# A search among crystals that contain tin for a given estimated Vickers hardness

The search covers 8 crystals that contain tin, with an estimated Vickers hardness of 23.69 GPa, within 0.08 GPa, as the aim. One candidate at a time is calculated with PET-MAD-S 1.6 in UPET 0.3.1.

The volume per atom of each candidate, known from earlier calculations, is listed below.

| candidate | structure | volume per atom (Å³) |
|---|---|---|
| GeSn4C3 | Amm2 | 18.9 |
| Si4Ge7Sn3 | R3m | 24.5 |
| Si4GeSn3 | P2 | 25.6 |
| Si7Sn | I-42m | 21.7 |
| Si21GeSn2 | Cmm2 | 22.5 |
| Si6GeSn | R3m | 22.1 |
| Si9Sn | R3m | 21.5 |
| Si3GeSn2N8 | R3m | 10.1 |

In crystals that contain tin, as earlier results show, the estimated Vickers hardness mostly falls as the volume per atom rises, being lower where the volume per atom is larger, and the choice follows this.

1. The first candidate is Si21GeSn2, with an estimated Vickers hardness of 5.96 GPa.
2. Since the result is too low, GeSn4C3 is taken next, with its smaller volume per atom of 18.9 Å³. It gives 6.80 GPa.
3. This result is too low, so a crystal with a smaller volume per atom is taken next: Si3GeSn2N8, with a volume per atom of 10.1 Å³. It gives 23.74 GPa.

This is the crystal in question, and no further candidates need be examined.